Calculations with PET-OMat-S in UPET are used to find, among 13 crystals of space group P3m1, one whose maximum zone-centre phonon frequency without LO shift is 508.69 cm⁻¹ within 40.00 cm⁻¹. Candidates are taken one at a time.

The table below gives the known mean atomic mass of each candidate.

```
candidate	mean atomic mass (u)
CuRhSbAs	90.78
Ta2W3MoN6	91.12
Cu5Au4Sn3	121.81
Ti4MoAs4C	59.91
AlIn4BN6	48.43
AlSbPN	48.43
Al3InN4	31.47
TiSnPb3C3	103.03
SiC2	17.37
CuHgSeS	93.79
MnCuPt	104.52
Mg2Pb4SeS5	93.06
InAuTe2	141.75
```

Earlier results for crystals of space group P3m1 show that those with a higher mean atomic mass mostly have a lower maximum zone-centre phonon frequency without LO shift. This trend, which holds for crystals of space group P3m1, guides the choice of candidates.

Beginning with CuRhSbAs, the result is 229.85 cm⁻¹. Since the result falls short of the target, Ti4MoAs4C is chosen next for its lower mean atomic mass of 59.91 u. Its value is 525.64 cm⁻¹. This is the crystal sought, as its value is close enough to 508.69 cm⁻¹.